At what biaxial strain in the (10-10) plane does the mean nearest-neighbour distance of AuPd (R-3m) reach 2.804 Å, to within 0.001 Å? We answer this with calculations using r2SCAN+rVV10 in VASP. The runs are restricted to -1.5, -1, -0.5 and 0 %, and no other settings can be used.

The first calculation is made at 0 % and gives 2.824 Å.

The value so far is too high. Since stretching a crystal usually moves its atoms apart, the next setting should be -1 %, which gives 2.804 Å. That is within the tolerance, so the search finishes after two runs.